### Choosing the strain along [110] under uniaxial stress to tune the transverse strain of BP (zinc blende)

At which strain along [110] under uniaxial stress does the transverse strain of BP (zinc blende) reach 0.15 %, within 0.02 %? Calculations with PBE0 in VASP answer this. No setting other than -2, -1, +1 and +2 % can be run.

The run at +2 % comes first and gives -0.22 %. So far the result is too low, and a crystal that is stretched in one direction usually shrinks across it. The search therefore moves to -1 %, with 0.11 %. Still short of the target after the last step, we go further to -2 %, which yields 0.22 %. No setting meets the target. -2 % and -1 % are neighbouring settings whose results bracket 0.15 %, but neither is within tolerance. The closest is -1 %, with 0.11 %, and a straight line between the two reaches the target at about -1.4 %.